We want to find, among 13 crystals of space group R3m, one with a bulk modulus of 28 GPa give or take 6 GPa. Each candidate is calculated in turn using MACE with MACE-MPA-0+D3(BJ). Earlier calculations give the mean nearest-neighbour distance of all candidates, collected in the following table.

```
candidate,mean nearest-neighbour distance (Å)
Al2Ga3As4P,2.4266
Ga4InP5,2.3758
YSc2Al2N5,2.1723
SbAsTeSe2,2.7857
In8SeS7,2.5421
Ti2Pt2SiGe,2.5257
KGdTeSe,3.0579
MgGeN2,1.8853
Mg2ZnCdO4,2.1548
AlInCdO4,2.0045
Sb2Te2Se,2.9512
ZnSnSe2,2.5500
MoTeSe,2.6052
```

In earlier results for crystals of space group R3m, the bulk modulus was mostly lower where the mean nearest-neighbour distance was larger. We use that to pick the next candidate.

We start with AlInCdO4, which gives 151 GPa.

That is too high, so we move to a crystal with a larger mean nearest-neighbour distance: MoTeSe, at 2.6052 Å. It gives 53 GPa.

The last two results, joined by a straight line, point to a mean nearest-neighbour distance near 2.7584 Å. Running SbAsTeSe2, whose mean nearest-neighbour distance of 2.7857 Å is the nearest among those left, gives 42 GPa.

Going by a straight line through the last two points, the target should sit at a mean nearest-neighbour distance of about 3.0154 Å. The best match still available is KGdTeSe, with 3.0579 Å. Its result is 32 GPa.

That matches 28 GPa within the tolerance, so this crystal is the one, found after four runs.